# Selecting from crystals that contain phosphorus by minimum direct gap

Which of 11 crystals that contain phosphorus has a minimum direct gap of 0.35 eV, within 0.06 eV? The minimum direct gap is calculated for one candidate at a time with PBE+D3 in GPAW. All calculations start from geometries previously relaxed with PBE.

For all candidates, the mean atomic mass is available in advance, as follows.

```json
[
  {"candidate": "MgSiP2 (I-42d)", "mean atomic mass (u)": 29},
  {"candidate": "GaInAsP (R3m)", "mean atomic mass (u)": 73},
  {"candidate": "GaP (zinc blende)", "mean atomic mass (u)": 50},
  {"candidate": "AlGaInP3 (Imm2)", "mean atomic mass (u)": 51},
  {"candidate": "AlGa3As2P2 (Pm)", "mean atomic mass (u)": 56},
  {"candidate": "BaSnP2O8 (C2/m)", "mean atomic mass (u)": 37},
  {"candidate": "Al2Ga4As3P3 (P-4m2)", "mean atomic mass (u)": 54},
  {"candidate": "Ga4In4As3P5 (Cm)", "mean atomic mass (u)": 70},
  {"candidate": "AlGa2InP4 (Pm)", "mean atomic mass (u)": 51},
  {"candidate": "In5AsP4 (Imm2)", "mean atomic mass (u)": 77},
  {"candidate": "Al6SbAs4P (R3)", "mean atomic mass (u)": 51}
]
```

For crystals that contain phosphorus, previous results indicate that the minimum direct gap is mostly smaller where the mean atomic mass is higher. The choice of candidates is guided accordingly.

The first candidate is In5AsP4, with a minimum direct gap of 0.19 eV. The value lies below the target. Moving to a lower mean atomic mass, the next choice is GaInAsP (mean atomic mass: 73 u), with the result 0.19 eV. Since the value falls short of the target, the next candidate has a lower mean atomic mass. This is Ga4In4As3P5 (70 u), which yields 0.31 eV. This candidate satisfies the target within the tolerance, which completes the search after three runs.